At which biaxial strain in the (001) plane does NbVO5 (Cm) have a density of 4.200 g/cm³, within 0.005 g/cm³? We answer this question with PBEsol calculations in VASP 6.6.1. The calculations are possible at -3.6, -2.4, -1.2 and 0 % and at no other setting.

We start at 0 % and obtain 4.103 g/cm³. The current value is too low, and stretching a crystal usually lowers its density. The next setting is therefore -1.2 %. It returns 4.152 g/cm³. A linear estimate from the last two points puts the target at about -2.4 %. The closest setting available is -2.4 %, and it yields 4.187 g/cm³.

The last step goes in the right direction but not far enough, so we move on to -3.6 %. This gives 4.202 g/cm³. Since the value is within the tolerance, the search ends. An interpolation between the runs gives about -3.44 % as the setting for exactly 4.200 g/cm³.

The following table summarises each run of this search in the order it takes place.

\begin{tabular}{lr}
\hline
strain (\%) & density (g/cm³) \\
\hline
0 & 4.103 \\
-1.2 & 4.152 \\
-2.4 & 4.187 \\
-3.6 & 4.202 \\
\hline
\end{tabular}